# Reaching a chosen density in Ga2AsP (P-4m2) by adjusting the biaxial strain in the (001) plane

The target is a density of 4.451 g/cm³ (within 0.010 g/cm³) for Ga2AsP (P-4m2). Calculations with PBE in VASP 6.6.1 locate the required biaxial strain in the (001) plane. The accessible settings are limited to 0, +1, +2 and +3 %.

Initially, at 0 %, the value is 4.580 g/cm³. Because stretching a crystal usually lowers its density, a result that is too high points to +1 % as the next setting. This run gives 4.529 g/cm³.

The last step went the right way but not far enough, so +3 % is next. It gives 4.431 g/cm³. The target lies between the results at +1 % and +3 %, so +2 % is next. It gives 4.479 g/cm³. Between the adjacent settings +2 % and +3 %, the results enclose the target of 4.451 g/cm³. Neither lies within the tolerance, however. The best available setting is +3 %, giving 4.431 g/cm³. A linear estimate puts the target at roughly +2.6 %.